Among 9 films with (11-20) faces, a crystal is sought whose ionisation energy equals 4.963 eV, within 0.100 eV. Each candidate is calculated in turn with WC in SIESTA. Known from earlier calculations, the band gap of the candidates is as follows.

| candidate | crystal structure | film | band gap (eV) |
|---|---|---|---|
| CsBiBrF5(11-20) | – | 8 Å, Br at the surface | 1.32 |
| Bi(11-20) | R-3m | 6.9 Å | 0.28 |
| LuF3(11-20) | P-3m1 | 7.7 Å | 6.61 |
| CsBiHF5(11-20) | – | 8 Å, H at the surface | 3.24 |
| MgSnN2(11-20) | P-6m2 | 3.7 Å | 0.37 |
| SiGe2Sn(11-20) | R3m | 6.2 Å, H-capped | 1.32 |
| GaInAsP(11-20) | R3m | 8.1 Å | 1.21 |
| AgInTe2(11-20) | R3m | 4.7 Å | 1.57 |
| ZnSnTeC(11-20) | R3m | 7.6 Å | 0.55 |

Among films with (11-20) faces, a larger band gap has mostly gone with a higher ionisation energy in earlier results. The choice of candidate follows this.

The search starts with MgSnN2(11-20), whose ionisation energy is found to be 4.654 eV. Because the last result is too low, ZnSnTeC(11-20) is chosen next for its larger band gap, 0.55 eV. It yields 4.897 eV. The result matches the target of 4.963 eV within the tolerance, so this is the crystal that was looked for.